Search over pressure for a chosen density of Li2TaNbO6 (R-3)

This section searches for the pressure at which Li2TaNbO6 (R-3) has a density of 6.008 g/cm³, within 0.010 g/cm³. The runs use PET-OMat-S in UPET. No values are stored for settings other than 0, 2.5, 5 and 7.5 GPa.

The first run, at 0 GPa, gives 5.816 g/cm³. The value so far is too low. Since pressure raises the density, the next run uses 5 GPa, which gives 6.013 g/cm³.

This is within the tolerance, so the search ends here. For exactly 6.008 g/cm³, interpolation between the runs gives a setting of about 4.87 GPa.